## A search by electron affinity among films that contain sulfur

We search 10 films that contain sulfur for an electron affinity of 4.640 eV, within 0.050 eV. The calculations use rev-vdW-DF2 in CP2K 2026.2. One candidate is done at a time.

Below is the mean nearest-neighbour distance for each candidate, taken from earlier calculations.

```
candidate,crystal structure,film,mean nearest-neighbour distance (Å)
CdZnS2(11-20),P3m1,5.9 Å,2.3614
Ru2Te3S(010),–,"13 Å, S at the surface",2.5549
SrAlGaS4(100),P4/nbm,11.0 Å,2.3929
CdHgS2(11-20),P3m1,4.1 Å,2.4878
CdPbS2(001),–,"12 Å, Cd at the surface",2.7099
Pb2SeS(11-20),R-3m,8.6 Å,2.8127
Sn2SeS(001),–,"12 Å, S at the surface",2.6987
PbS(001),–,"12 Å, Pb at the surface",2.8041
PbSnS2(001),–,"12 Å, Sn at the surface",2.7099
Al2CS(11-20),R-3m,9.6 Å,2.1173
```

Earlier results for films that contain sulfur show a trend. Those with a larger mean nearest-neighbour distance mostly have a smaller electron affinity. This guides the choice.

The search begins with PbSnS2(001), whose electron affinity is 3.558 eV.

Too low. Next comes a crystal with a smaller mean nearest-neighbour distance, CdZnS2(11-20) (2.3614 Å). Result: 4.149 eV.

The value falls short. The choice moves to a smaller mean nearest-neighbour distance: Al2CS(11-20), at 2.1173 Å. It gives 4.621 eV.

The tolerance is met, so this is the crystal we wanted.